### Identifying a crystal with a given effective electron mass among crystals of four elements

Which of 11 crystals of four elements has an effective electron mass of 0.18 mₑ (tolerance 0.03 mₑ)? Candidates are evaluated sequentially with PBE in SIESTA 5.4.2. Previously calculated band gaps for all candidates are as follows.

| candidate | structure | band gap (eV) |
|---|---|---|
| YScInN3 | Cmmm | 0.6 |
| La2ScInO6 | Fm-3m | 2.7 |
| BaZrAl2S6 | I-42m | 0.3 |
| HfAl2PbO6 | R32 | 2.4 |
| YSc2InN4 | R-3m | 0.7 |
| HfCd2SnO6 | I4/m | 1.1 |
| Al2GaIn4P7 | R3m | 0.8 |
| CaZn2CdO4 | Pm | 1.0 |
| NaAuBrCl | R3m | 0.6 |
| ZrHf2SnO8 | Pmm2 | 2.3 |
| Na2CuBr2Cl | P3m1 | 1.5 |

For crystals of four elements, a larger effective electron mass is mostly found together with a larger band gap, according to earlier results. Candidates are chosen accordingly.

The search starts with HfCd2SnO6: 0.22 mₑ. This is above the target, so the next candidate has a smaller band gap: CaZn2CdO4, with a band gap of 1.0 eV. It gives 0.18 mₑ. This crystal meets the criterion. The search ends after two runs.